## Matching a target density of states near the Fermi level within films that contain vanadium

We screened 11 films that contain vanadium for a density of states near the Fermi level of 0.92 states/eV per atom, within 0.03 states/eV per atom, by calculating one candidate at a time with PBEsol in Quantum ESPRESSO 7.5.

Values of the mean nearest-neighbour distance from earlier calculations were available for all candidates and are given below.

```
candidate,crystal structure,film,mean nearest-neighbour distance (Å)
NbVO4(100),I-4m2,5.8 Å,1.88
Ti2VN3(001),I4/mmm,12.5 Å,2.02
MgSc2V2Cd(100),Cmmm,5.7 Å,2.67
Nb4V2C3N3(100),C2/m,13.7 Å,2.06
Ta2V(110),I4/mmm,9.0 Å,2.60
VCo2NiSi2(010),P2_1/m,5.3 Å,2.28
V2SiC(11-20),R-3m,7.2 Å,2.10
Ta3V2C5(001),Immm,7.7 Å,2.12
YVRu2(110),P4/mmm,8.7 Å,2.54
Ta2VN3(10-11),P-62m,9.6 Å,1.96
ScVSi2Ge2(010),Amm2,7.3 Å,2.52
```

Among films that contain vanadium, a larger mean nearest-neighbour distance had mostly gone with a higher density of states near the Fermi level in earlier results, and this was used to select the next candidate.

First, 0.53 states/eV per atom was obtained for Ta3V2C5(001).

The value lay below the target, and the search moved to a larger mean nearest-neighbour distance. The candidate ScVSi2Ge2(010), with a mean nearest-neighbour distance of 2.52 Å, gave 0.79 states/eV per atom.

The result fell short of the target, so a candidate with a larger mean nearest-neighbour distance was calculated next. For Ta2V(110), with 2.60 Å, the result was 1.42 states/eV per atom.

A straight line through the last two results placed the target at a mean nearest-neighbour distance of about 2.54 Å. Of the remaining candidates, YVRu2(110) came closest, with 2.54 Å, and gave 0.93 states/eV per atom.

This crystal was therefore identified as the one sought, and the search ended after four runs.